This search asks which biaxial strain in the (001) plane gives K3Sb (Fm-3m) a mean nearest-neighbour distance of 3.639 Å, to within 0.001 Å. Each step is an r2SCAN calculation in GPAW. Each candidate setting must come from this list: -3, -2, -1 and 0 %.

At 0 %, the calculation returns 3.651 Å. The current value is too high. It is known that stretching a crystal usually moves its atoms apart, so the search shifts to −2 % and finds 3.639 Å. This result lies close enough to the target of 3.639 Å, and the search ends after two runs.